The search covers 10 films that contain boron. Target: an electron affinity of 3.163 eV, tolerance 0.090 eV. Each candidate is calculated separately with HSE06@PBE in GPAW. The geometries used here come from an earlier relaxation with PBEsol.

Band gap for each candidate, from earlier calculations:

| candidate | crystal structure | film | band gap (eV) |
|---|---|---|---|
| B2CS(11-20) | R3m | 8.7 Å | 1.4 |
| AlBN2(010) | Cm | 4.1 Å | 2.6 |
| BC2N(110) | P222_1 | 5.1 Å | 2.5 |
| B4PN3(010) | Cm | 5.4 Å | 3.8 |
| LiBeBO3(010) | P-1 | 11.9 Å | 6.3 |
| Al2B3N5(100) | C2 | 9.4 Å | 4.9 |
| BN(110) | zinc blende | 6.4 Å | 3.7 |
| InBAsP(100) | Pmn2_1 | 3.7 Å | 2.0 |
| TaBO4(110) | I4_1/amd | 8.8 Å | 5.3 |
| B3AsP2(110) | – | 10 Å, As at the surface | 1.3 |

Guide for films that contain boron: a larger band gap mostly means a smaller electron affinity, according to earlier results.

The first candidate is B2CS(11-20), with an electron affinity of 3.710 eV.

To bring the value down, a crystal with a larger band gap is taken: InBAsP(100), at 2.0 eV. Its result is 3.839 eV.

The rule of thumb fails for InBAsP(100), whose result moved away from the target. The band gap is not the sole influence. Further candidates follow. Since the value exceeds the target, AlBN2(010) is chosen next for its larger band gap of 2.6 eV. Result: 3.166 eV.

This crystal is the one sought. The search is complete.